To find a crystal with an electron affinity of 3.68 eV (tolerance 0.09 eV) among 13 films with (010) faces, we calculated candidates individually with revPBE in SIESTA 5.4.2. For the geometries, we relied on an earlier relaxation with PBEsol. Values of the band gap from earlier calculations are available for all candidates and are collected in the table below.

```
candidate       crystal structure              film  band gap (eV)
AlGaInAs3(010)                 Cm             4.1 Å          1.791
YSc2AlN4(010)                  Cm             6.3 Å          1.682
Ca2CuO3(010)                 Immm             7.6 Å          0.576
La2MgTiO6(010)             P2_1/c             8.4 Å          3.049
Na2LiN3O6(010)               Imm2             5.1 Å          2.352
Li2TiO3(010)                 C2/c             8.6 Å          2.175
Na2MnCl4(010)                Pbam            17.6 Å          2.139
Ga3SbAs2(010)                Imm2            12.3 Å          0.675
Ge2Sb2Te5(010)                 Cm             6.0 Å          0.478
Y3AlO6(010)                    Cm             5.2 Å          3.044
CsPbI3(010)                  Pnma             4.8 Å          3.275
Pb5Te3Se2(010)               C2/m             6.3 Å          1.146
Si3Ge(010)                     Cc  10.0 Å, H-capped          0.230
```

The choice of the next candidate was based on earlier results for films with (010) faces, in which a larger band gap mostly accompanies a smaller electron affinity.

We began with Na2LiN3O6(010), whose electron affinity comes out as 2.41 eV. With the value below the target, we turned to Ga3SbAs2(010), whose band gap is smaller at 0.675 eV, giving 3.68 eV. The search among crystals stopped here, with the sought crystal identified after two runs.